A search over the biaxial strain in the (0001) plane for a given in-plane stress of VSn2Te3Se3 (P3m1)

The exercise asked at which biaxial strain in the (0001) plane the in-plane stress of VSn2Te3Se3 (P3m1) reached -0.51 GPa, within 0.10 GPa. Calculations with PBE+D3(BJ) in VASP were used to answer it. Only -1.6, -0.8, +0.8 and +1.6 % were open to calculation, so the answer had to be chosen from among these values.

The first run, at +1.6 %, gave 1.08 GPa. The result so far was too high. Since more stretching needs more tensile stress, the next run used +0.8 %, which gave 0.55 GPa. A straight line through the last two runs reached the target at about -0.80 %. The nearest available setting was -0.8 %, which gave -0.54 GPa. At -0.8 %, the value of -0.54 GPa met the target, and three runs had been needed in all.

The runs, in the order in which they were made, were as follows.

```
strain (%)  in-plane stress (GPa)
1.6                          1.08
0.8                          0.55
-0.8                        -0.54
```